For Ti2CS (P6_3/mmc), the pressure is sought at which the density comes to 5.05 g/cm³, with a tolerance of 0.02 g/cm³. Each run is an LDA calculation in VASP 6.6.1. Calculations are available only at 0, 2.5, 5 and 10 GPa.

The search starts at 0 GPa, where the result is 4.89 g/cm³.

So far the value is too low. It is known that pressure raises the density. The next run accordingly used 2.5 GPa and obtained 4.95 g/cm³.

From a linear estimate through the last two points, the target lies at about 6.7 GPa. The next run therefore uses 5 GPa and gives 5.00 g/cm³.

Moving further in the same direction, to 10 GPa, gives 5.11 g/cm³.

Between 5 GPa and 10 GPa no further setting is available, and neither of their results lies within the tolerance of the target value. The target, 5.05 g/cm³, would be reached at about 7.3 GPa on a straight line between them. The closest result is that of 5 GPa, 5.00 g/cm³.